## Matching a target density of states near the Fermi level within crystals that contain tungsten

The aim is to find, among 11 crystals that contain tungsten, a crystal with a density of states near the Fermi level of 0.32 states/eV per atom, to within 0.02 states/eV per atom. Each candidate is calculated in turn with LAK in VASP 6.6.1. The crystal structures were relaxed beforehand with r2SCAN. Known values of the mean atomic mass for the candidates:

| candidate | mean atomic mass (u) |
|---|---|
| TiWCN (R3m) | 64 |
| ZrHfW2C4 (C2/m) | 86 |
| HfTaWC (P-6m2) | 139 |
| NbWCN (Pm) | 76 |
| W4MoN5 (Cm) | 90 |
| VWSi2Ge2 (P4mm) | 73 |
| Ta5W (Cmmm) | 181 |
| Ti2W2SiGe (P4mm) | 94 |
| IrWO4 (Cmmm) | 73 |
| ZrW2N3 (P-3m1) | 83 |
| ZrNbW2N4 (Pmm2) | 76 |

I rely on a trend from earlier results for crystals that contain tungsten: those whose mean atomic mass is higher mostly have a density of states near the Fermi level that is higher.

1. The search begins with ZrW2N3, with a density of states near the Fermi level of 0.41 states/eV per atom.
2. The result is above the target. Next is VWSi2Ge2, whose mean atomic mass is lower at 73 u. It gives 0.31 states/eV per atom.

This is the crystal I was looking for, so the search ends here.